At what biaxial strain in the (0001) plane does SrMg2As2 (P-3m1) have a volume per atom of 25.136 Å³, within 0.060 Å³? Calculations with PBE in Quantum ESPRESSO answer this. The data cover the settings -3, -2, -1 and 0 % and no others.

The first run, at −3 %, gives 24.368 Å³. So far the result is too low, and stretching a crystal usually gives it more volume. The search therefore moves to −2 %, which gives 24.738 Å³. On a straight line through the previous two results the target falls at about −0.9 %. Running at −1 %, the nearest setting, gives 25.107 Å³. With that, the result lies within the tolerance, and the search stops after three runs.

For reference, the runs appear here in the order in which they were made.

| strain (%) | volume per atom (Å³) |
|---|---|
| −3 | 24.368 |
| −2 | 24.738 |
| −1 | 25.107 |